# Finding the biaxial strain in the (001) plane that gives GeSnO4 (Cmmm) a chosen band gap

The target is a band gap of 0.787 eV for GeSnO4 (Cmmm), within 0.010 eV, and the variable to adjust is the biaxial strain in the (001) plane. Each run was a calculation with PBEsol in GPAW. Because the available runs cover just 0, +1, +2 and +3 %, the question can only be answered to the resolution of these settings.

At 0 %, the first calculation gives 0.968 eV. The first run used the setting at one end of the available range, and the value it gave was too high. This meant that only the settings on one side of it were left to try, so the next run used +1 %, which gave 0.873 eV. A straight line through the last two runs reaches the target at about +1.9 %. The nearest available setting is +2 %, which gives 0.789 eV. This is within the tolerance, so the search ended here.